Among 10 crystals that contain silicon, we look for an effective electron mass of 0.47 mₑ within 0.01 mₑ, computing each candidate with AM05 in SIESTA 5.4.2.

For each candidate, the minimum direct gap is known from earlier calculations. The table lists these values.

```
candidate,structure,minimum direct gap (eV)
SiC,wurtzite,3.83
SiGeSn2O8,Cmm2,0.88
Y2CdSiO6,R-3,3.91
Zn4SiS6,Cc,1.71
SiO2,rutile,5.20
ZrSi2GeO8,Cmm2,2.08
HfSi2GeO8,Cm,3.56
In2CdSiO6,R-3,1.28
ZnSiN2,P3m1,0.83
SnSiO4,Pnc2,2.13
```

Earlier results for crystals that contain silicon show that those with a larger minimum direct gap mostly have a larger effective electron mass. This guides the choice of the next candidate. The first candidate is SnSiO4, and its effective electron mass comes out as 0.26 mₑ. This is too low, so we take a crystal with a larger minimum direct gap next: Y2CdSiO6, whose minimum direct gap is 3.91 eV. It gives 0.47 mₑ. The target is met by Y2CdSiO6, with 0.47 mₑ. In total we use two runs.